**Search over biaxial strain in the (0001) plane for the in-plane stress of RhTe2 (CdI2 type)**

This search looks for the biaxial strain in the (0001) plane that gives RhTe2 (CdI2 type) an in-plane stress of 3.0 GPa, with a tolerance of 0.3 GPa. All runs use PBEsol in VASP 6.6.1. The available settings are limited to -2.4, -1.2, +1.2 and +2.4 %.

A first calculation at -2.4 % yields -3.6 GPa.

So far the value was too low. The next setting, +1.2 %, lies on the side indicated by the fact that more stretching needs more tensile stress. Its result was 1.6 GPa.

A linear estimate points to roughly +2.2 %, so the next run is at the nearest setting, +2.4 %. It gives 2.9 GPa.

This is within the tolerance. The search ends after three runs.

The complete sequence of runs is given in the following table.

| strain (%) | in-plane stress (GPa) |
|---|---|
| -2.4 | -3.6 |
| 1.2 | 1.6 |
| 2.4 | 2.9 |